We look for a crystal with a band gap of 0.71 eV, give or take 0.10 eV, among 16 crystals of 5 elements. The band gap is computed for one candidate after another, with PBEsol in VASP. Before these calculations, all structures were relaxed with PBE.

Below is the mean atomic mass for all candidates, known before the search starts.

```
candidate      structure  mean atomic mass (u)
Ba2Cd2BiAsF2        P4mm                   103
Ni2Ru2Si2GeSn         Pm                    71
CoNiIrRuSi8         P2/m                    53
Y2Sc3Al2InN8        Pmm2                    37
YCd4SbS2O2        P4/mmm                    76
ZrHfSiGeO8            Pm                    42
Zn4SiGe2SnN8          P1                    42
NaLiTaNbO6            R3                    40
MnFeCo2Ni2Pt2       P4mm                    92
MgZnCdHgSe4         Aem2                    90
Ba3ZrSnPbO9         Amm2                    65
ScAlGaInS6            R3                    45
Sc2TaNbAgAu           Cm                   111
Ga3InAsPN2            Cm                    57
SrHfSnPbO6          Pmmm                    69
AlGa3AsPN2            Cm                    46
```

Past results for crystals of 5 elements point the way: a higher mean atomic mass has mostly come with a smaller band gap, and the choice follows from that. The first candidate is Sc2TaNbAgAu, and its band gap comes out as 0.00 eV. Below the target. Ba2Cd2BiAsF2 has a lower mean atomic mass, 103 u, and gives 0.43 eV. Drawing a straight line through the last two points, the target should sit at a mean atomic mass near 98 u. The closest remaining candidate is MnFeCo2Ni2Pt2 at 92 u, which gives 0.00 eV. With MnFeCo2Ni2Pt2, the result went the wrong way despite the rule of thumb. The mean atomic mass is not the whole story, but we continue. Since the result is too low, the next candidate has a lower mean atomic mass. For YCd4SbS2O2 (76 u), we obtain 0.00 eV. That is too low, so a crystal with a lower mean atomic mass is next: Ba3ZrSnPbO9, whose mean atomic mass is 65 u. It gives 0.73 eV. So this is the one, and no further candidates need checking.